This record follows a search through 10 crystals of four elements for an isotopically pure lattice thermal conductivity at 300 K of 6 W/(m K), within 1 W/(m K). Each candidate is calculated in turn with PBEsol, using the unnamed code. Earlier calculations provide the transverse speed of sound for all candidates. They are collected here.

<table>
<tr><th>candidate</th><th>transverse speed of sound (km/s)</th></tr>
<tr><td>Hg4Te2SeS (P3m1)</td><td>1.30</td></tr>
<tr><td>Al6SbAs4P (P3m1)</td><td>3.18</td></tr>
<tr><td>ZnGaAgSe3 (Cm)</td><td>1.97</td></tr>
<tr><td>AlGaInAs3 (P3m1)</td><td>2.67</td></tr>
<tr><td>Al3GaInAs5 (R3m)</td><td>2.88</td></tr>
<tr><td>GaIn2As2P (I-4m2)</td><td>2.49</td></tr>
<tr><td>AlIn2BiAs2 (Cm)</td><td>2.02</td></tr>
<tr><td>CdAg2SiTe4 (I-42m)</td><td>1.60</td></tr>
<tr><td>Al2Ga4Sb3P3 (P3m1)</td><td>2.82</td></tr>
<tr><td>Ba3TiSn2O9 (P-3m1)</td><td>3.83</td></tr>
</table>

For crystals of four elements, earlier results suggest that a higher transverse speed of sound usually comes with a higher isotopically pure lattice thermal conductivity at 300 K, and the search follows this.

1. The search begins with GaIn2As2P, and the result is 22 W/(m K).
2. The result lies above the target, so the search moves to a lower transverse speed of sound. Hg4Te2SeS, at 1.30 km/s, gives 1 W/(m K).
3. A straight line through the last two results puts the target at a transverse speed of sound of about 1.58 km/s. Of the remaining candidates, CdAg2SiTe4 comes nearest (1.60 km/s), and it gives 1 W/(m K).
4. Since the value falls short of the target, AlIn2BiAs2 was taken next because of its higher transverse speed of sound of 2.02 km/s. The result is 6 W/(m K).

So this is the crystal that was looked for, and no further candidates need to be checked.